Crystals that contain strontium with a prescribed effective hole mass

The target is an effective hole mass of 1.71 mₑ, within 0.09 mₑ, among 13 crystals that contain strontium. Each candidate is calculated in turn with PBEsol, using the unnamed plane-wave code.

Below, the minimum direct gap of each candidate is given as found in earlier calculations.

```
candidate      structure  minimum direct gap (eV)
SrBiIO2             Cmcm                     3.23
Sr3Si2Sb4           C2/c                     0.41
Sr2SiGeN4            I-4                     3.50
SrZn2O3             Immm                     1.91
Sr5TeSe4            I4/m                     2.26
SrCa2O3             Immm                     2.83
SrMgO2              Cmcm                     3.56
SrMg2F6            P-3m1                     6.38
SrMg2AsP            P4mm                     1.63
Sr2Ca2BiSbO         I4mm                     0.80
Sr6Li2SbAsO12        R-3                     3.47
Sr3Si2P4            C2/c                     0.97
SrNb6O16            Amm2                     2.43
```

Among crystals that contain strontium, a larger minimum direct gap has mostly gone with a larger effective hole mass in earlier results, and the search uses this to choose.

For SrNb6O16, the first candidate, the calculation gives 2.57 mₑ. Too high a value calls for a smaller minimum direct gap. The candidate Sr3Si2P4, with 0.97 eV, is calculated next and gives 1.71 mₑ. That value meets the target of 1.71 mₑ, so this crystal is the one looked for.